Here the task is to find, among 14 films with (11-20) faces that contain antimony, a crystal whose ionisation energy is 4.84 eV, with a tolerance of 0.02 eV. Each candidate is calculated separately with PBE, running VASP 6.6.1.

I start from the mean nearest-neighbour distance of the candidates, which is known from earlier calculations:

| candidate | crystal structure | film | mean nearest-neighbour distance (Å) |
|---|---|---|---|
| TlSbTe2(11-20) | R-3m | 4.5 Å | 2.95 |
| Ga4InSb5(11-20) | R3m | 4.5 Å | 2.67 |
| Ga2InSb2As(11-20) | P3m1 | 4.4 Å | 2.58 |
| In5SbAsP3(11-20) | R3m | 4.3 Å | 2.57 |
| CaZn2Sb2(11-20) | P-3m1 | 9.0 Å | 2.78 |
| GaBSb2(11-20) | R3m | 4.0 Å | 2.33 |
| GaInSbP(11-20) | P3m1 | 4.3 Å | 2.46 |
| Li2TaSbO6(11-20) | R-3 | 7.8 Å | 1.93 |
| In2SbP(11-20) | R3m | 6.7 Å | 2.64 |
| AlGa2Sb3(11-20) | P3m1 | 4.4 Å | 2.65 |
| GaAlSb2(11-20) | P3m1 | 8.8 Å | 2.67 |
| Al2In3Sb3As2(11-20) | R3m | 6.7 Å | 2.66 |
| Al4GaSb2As3(11-20) | R3m | 6.3 Å | 2.51 |
| InSb(11-20) | wurtzite | 11.7 Å | 2.85 |

Among films with (11-20) faces that contain antimony, a larger mean nearest-neighbour distance has mostly gone with a lower ionisation energy in earlier results, so I let that steer the search.

For Li2TaSbO6(11-20), the first candidate, I find 7.15 eV. Too high, then. I move to CaZn2Sb2(11-20), whose mean nearest-neighbour distance is larger at 2.78 Å, and get 4.03 eV. From a linear estimate based on the last two results, the target should lie near a mean nearest-neighbour distance of 2.56 Å. The closest remaining candidate is In5SbAsP3(11-20) (2.57 Å). It gives 5.20 eV. A straight line through the last two results puts the target at a mean nearest-neighbour distance of about 2.63 Å. Of the crystals left, In2SbP(11-20) comes nearest, at 2.64 Å, and it gives 4.85 eV. This is near enough to 4.84 eV, and I take this crystal as the one sought.